# Tuning the band gap of ZnCdTe2 (P-4m2) by biaxial strain in the (001) plane

This search looks for the biaxial strain in the (001) plane that brings the band gap of ZnCdTe2 (P-4m2) to 2.491 eV. A deviation of up to 0.020 eV is accepted. All runs use PBE0 in VASP 6.6.1. The atomic positions and cell shapes were taken from a prior LDA relaxation. The set of possible settings was limited to 0, +1.2, +2.4 and +3.6 %.

The first run, at 0 %, gives 2.622 eV. Since the first setting lies at one end of the range, a result that is too high leaves only one side open. The search moves to +1.2 %. This run gives 2.612 eV. Moving further in the same direction, we run at +2.4 %. It returns 2.537 eV. By a linear estimate, the target lies at roughly +3.1 %. The run is made at +3.6 %, the nearest available setting. It returns 2.443 eV. The target of 2.491 eV is not reached within the tolerance by any available setting. It lies between the results of the neighbouring settings +2.4 % and +3.6 %. The nearer result is 2.537 eV, obtained with +2.4 %. A linear estimate places the target at about +3.0 %.